Identification of a crystal with a given band gap among crystals of space group Cm

This section searches 13 crystals of space group Cm for a band gap of 2.94 eV within 0.10 eV, calculating one candidate at a time with r2SCAN in VASP 6.6.1. From earlier calculations, the formation energy of the candidates is as follows.

| candidate | formation energy (eV/atom) |
|---|---|
| NbMoAs4 | −0.43 |
| Mg3Zn2Se2S3 | −1.30 |
| AlGa3InAs4N | −0.39 |
| Al4GaB3P8 | −0.37 |
| Al3Ga3Sb4As2 | −0.32 |
| LaLu5Al2O12 | −3.72 |
| Si4Ge3SnPbC3 | 0.46 |
| GeSn4Pb7 | 0.15 |
| CaMg2CdS4 | −1.53 |
| WMoSb2P2 | −0.07 |
| Mg2ZnCdSe2S2 | −1.07 |
| Al2In3As3P2 | −0.49 |
| Zn5Te3Se2 | −0.66 |

Among crystals of space group Cm, a higher formation energy has mostly gone with a smaller band gap in earlier results, and the choice is made accordingly.

Al4GaB3P8 is calculated first and gives 1.07 eV. The value lies below the target. Choosing a lower formation energy, the next candidate is Mg3Zn2Se2S3 at −1.30 eV/atom, giving 2.92 eV. Since this crystal matches the target of 2.94 eV, the search concludes with it.